Sought: one of 13 crystals of 5 elements with a formation energy of −3.0043 eV/atom, within 0.1000 eV/atom. Candidates are calculated one at a time with PBEsol in the unnamed plane-wave code.

Values of the mean nearest-neighbour distance, taken from earlier calculations, are listed for all candidates.

```
candidate      structure  mean nearest-neighbour distance (Å)
BaCaGaRuO6         F-43m                               2.1090
ZnCdSn2As2P2          P1                               2.4526
BaSrZrTiO6        P4_2/m                               2.1321
BaSrNbAlO6        I4/mmm                               2.1037
ZnBe2CdTe3Se          Cm                               2.4075
AlGa3In2Sb5As         Cm                               2.6242
HfMn3Fe3SiGe5         P2                               2.4751
Mn2Fe2CoNiPt2         Pc                               2.4887
Li2SeC2SN2            Pm                               1.4971
Ba2SrCaAg4Bi4       C2/m                               3.0251
Li2ZnSiSe2S2          C2                               2.2633
MnCuAgSnSe4          I-4                               2.4431
GaCd2AgSeS3           Cm                               2.3891
```

Earlier results for crystals of 5 elements show that a larger mean nearest-neighbour distance mostly goes with a higher formation energy. This guides the choice of candidates.

The search starts with BaCaGaRuO6, which gives −2.0308 eV/atom.

Too high. Next is a crystal with a smaller mean nearest-neighbour distance: BaSrNbAlO6, at 2.1037 Å. It gives −3.0207 eV/atom.

This meets the target within the tolerance, so the search ends here with this crystal.